**On the biaxial strain in the (0001) plane needed for a given density in LiOsO3 (R-3c)**

At which biaxial strain in the (0001) plane does the density of LiOsO3 (R-3c) reach 8.232 g/cm³, within 0.020 g/cm³? Calculations with r2SCAN in the unnamed plane-wave code answer this. Runs could be performed at -3, -1.5, 0, +1.5 and +3 % and at no other settings.

A first calculation at 0 % gives 8.334 g/cm³. The value so far was too high. Since stretching a crystal usually lowers its density, the next run moved to +3 %, which gave 8.123 g/cm³.

On a straight line through the two latest results, the target falls at about +1.5 %, and the run at +1.5 %, the nearest available setting, gives 8.230 g/cm³. That result is within the tolerance, and no further runs were needed.